Search over strain along [110] under uniaxial stress for a set density in LaAlGe (I4_1md)

For LaAlGe (I4_1md), at which strain along [110] under uniaxial stress does the density come to 5.549 g/cm³ within 0.004 g/cm³? This is settled by PET-OMat-S calculations in UPET 0.3.1. For reference, the available settings are -0.75, 0, +0.75 and +1.5 %, and no others.

Starting at 0 %, the result is 5.578 g/cm³. Because stretching a crystal usually lowers its density, and the current value is too high, +1.5 % is the setting to try next. It gives 5.519 g/cm³. On a straight line through the last two results, the target would lie at about +0.74 %. The nearest setting to hand is +0.75 %. It gives 5.548 g/cm³. This meets the target of 5.549 g/cm³ to within the tolerance, and the search ends.